### Finding the biaxial strain in the (0001) plane at which Mg2SiGeO6 (R3) reaches a given density

For Mg2SiGeO6 (R3), the biaxial strain in the (0001) plane is sought at which the density comes to 4.221 g/cm³ within 0.005 g/cm³. The runs use rigid-ion Morse in LAMMPS. Calculations are available only at the following settings: 0, +0.5, +1 and +1.5 %.

A first run is made at 0 %. It gives 4.252 g/cm³. Because stretching a crystal usually lowers its density and the value so far is too high, +0.5 % is the setting to try next. It gives 4.221 g/cm³. With this value inside the tolerance, the search is complete after two runs.